Target: a band gap of 2.269 eV for YZnGaO4 (R3m), within 0.004 eV. Setting varied: biaxial strain in the (10-10) plane. Each run is calculated with PBEsol in VASP. The workflow accepts -1.6, -0.8, 0, +0.8 and +1.6 % as settings and no others.

At 0 %, the first run yields 2.293 eV. The value is above the target, and the direction is not yet known. A second run is made at -1.6 %, giving 2.324 eV. The last two runs define a straight line that meets the target at about +1.24 %. The nearest possible setting, +1.6 %, yields 2.235 eV.

Between 0 % and +1.6 % the result crosses the target, so +0.8 % is tried next and gives 2.267 eV. This value is close enough to the target, and the search stops here. Interpolation between the runs places the exact value of 2.269 eV at about +0.738 %.